### A crystal with a chosen Young's modulus among crystals that contain gallium

We search 10 crystals that contain gallium for one with a Young's modulus of 270.4 GPa within 7.0 GPa, calculating the Young's modulus with SevenNet-l3i5 in SevenNet 0.13.0 for one candidate at a time.

We collect the volume per atom of the candidates, taken from earlier calculations, in the following table.

| candidate | volume per atom (Å³) |
|---|---|
| Sc4AlGaN6 (C2/m) | 10.7 |
| AlGaO3 (R-3) | 9.4 |
| GaInSe2 (P4/mmm) | 24.1 |
| Al2GaIn5P8 (Fmm2) | 24.3 |
| GaCuO2 (R3m) | 12.4 |
| Ga5As2P3 (R3m) | 21.9 |
| Lu6AlGaO12 (R-3) | 12.7 |
| GaInAg2O4 (P2/c) | 13.9 |
| Sc4Al3GaO12 (R3) | 10.5 |
| Y3GaO6 (R3) | 13.5 |

The choice follows a trend from earlier results for crystals that contain gallium: those with a larger volume per atom mostly show a lower Young's modulus. We start with GaCuO2, whose Young's modulus comes out at 52.5 GPa. The value falls short of the target, and we choose AlGaO3, whose volume per atom is smaller at 9.4 Å³. It gives 269.9 GPa. With this result, the search finds the crystal that matches the target of 270.4 GPa.